For TiO2 (I4_1/amd), the electron affinity depends on the thickness of a film with (001) faces. The search seeks an electron affinity of 4.478 eV, within 0.007 eV. The calculations use GPAW with revPBE. Before the calculations, all structures were relaxed with LDA. The possible settings are 7.1, 9.5, 11.8 and 14.2 Å. Values between them were not calculated.

The first run is made at 7.1 Å. The result is 4.343 eV. A result that is too low at an extreme setting leaves settings on one side only. The search therefore continued with 9.5 Å. This run gave 4.428 eV. The target is still further on. The next run is made at 11.8 Å. It gives 4.458 eV. The step went in the right direction but fell short. At 14.2 Å, further along, the value is 4.476 eV. This is within the tolerance, and the search ended.